The task is to determine the strain along [001] under uniaxial stress that brings the density of MnCo (CsCl type) to 8.446 g/cm³ within 0.006 g/cm³. All runs use PBEsol in VASP. Runs are available only at the following settings: 0, +1.5, +3 and +4.5 %.

Run 1 at 0 %: 8.533 g/cm³. Value so far: too high. Known behaviour: stretching a crystal usually lowers its density. Next setting: +1.5 %, result 8.491 g/cm³. A straight line through the last two runs reaches the target at about +3.1 %. The nearest available setting is +3 %, which gives 8.449 g/cm³. The target of 8.446 g/cm³ is met within tolerance, and the search stops here.